Matching a required density within crystals that contain oxygen

There are 9 crystals that contain oxygen to choose from, and the goal is a density of 8.37 g/cm³ within 0.20 g/cm³. Candidates are calculated in turn with PBE in the unnamed plane-wave code. The following list gives the mean atomic mass of each candidate, known in advance.

| candidate | mean atomic mass (u) |
|---|---|
| PtSO (P3m1) | 81.05 |
| CO2 (I-42d) | 14.67 |
| SiGeO4 (P4_2/mnm) | 27.45 |
| ZrTiAl2O7 (P1) | 27.73 |
| Sr3O2 (R-3c) | 58.97 |
| KBaCeBiO6 (F-43m) | 62.15 |
| Ga2O3 (Pm-3m) | 37.49 |
| Sc2HfO3 (P6/mmm) | 52.73 |
| GaBi2O3 (P-4m2) | 89.28 |

Among crystals that contain oxygen, a higher mean atomic mass has mostly gone with a higher density in earlier results, so the next candidate is chosen accordingly.

For CO2, the first candidate, the result is 3.11 g/cm³. The last result lies below the target. Going to a higher mean atomic mass, the choice is PtSO with 81.05 u, giving 8.37 g/cm³. That matches the target within the tolerance, so the search stops with this crystal.